The question is at which share of Th replaced by Y the volume per atom of ThP2 (Pnma) comes to 20.85 Å³, within 0.10 Å³. It was answered by calculations with PET-OMat-S using UPET 0.3.1. Only the values 0, 25, 50, 75 and 100 % can be sampled in the calculations.

At 50 %, the first calculation yielded 20.44 Å³.

As the value was too low and the direction of change was not yet known, a second run was made at 0 %. It gave 21.71 Å³.

According to a straight line through the two latest results, the target lies at about 34 %. At 25 %, the nearest possible setting, 21.13 Å³ was obtained.

The search ended without a suitable setting. The target of 20.85 Å³ lies between the results for the neighbouring settings 25 % and 50 %, but neither is within the tolerance. The closer of the two is 25 %, with 21.13 Å³, and a straight line between the two results reaches the target at about 35 %.